## A target lattice parameter a among crystals of space group P3m1 that contain selenium

Below, 11 crystals of space group P3m1 that contain selenium are examined one at a time until one has a lattice parameter a within 0.0300 Å of 4.1570 Å. Each lattice parameter a is calculated with AM05 in SIESTA 5.4.2. The following table lists the known mean atomic mass of each candidate.

| candidate | mean atomic mass (u) |
|---|---|
| BeCd3Te2Se2 | 94.9 |
| Zn4SeS3 | 54.6 |
| Zn2TeSe | 84.3 |
| InSbSe2 | 98.6 |
| Zn6Se5S | 68.3 |
| Mg4Se3S | 45.8 |
| ZnCd2HgSe2S2 | 89.1 |
| Cd4Se3S | 89.8 |
| MnZnSe2 | 69.6 |
| Hg2TeSe | 151.9 |
| NaBiTeSe | 109.6 |

The choice is guided by what earlier results show for crystals of space group P3m1 that contain selenium: where the mean atomic mass is higher, the lattice parameter a is mostly larger as well.

Starting with Cd4Se3S, we obtain 4.2878 Å. The result lies above the target, so the search moves to a lower mean atomic mass. ZnCd2HgSe2S2, at 89.1 u, gives 4.1799 Å. This is the crystal we were looking for, and the search ends here.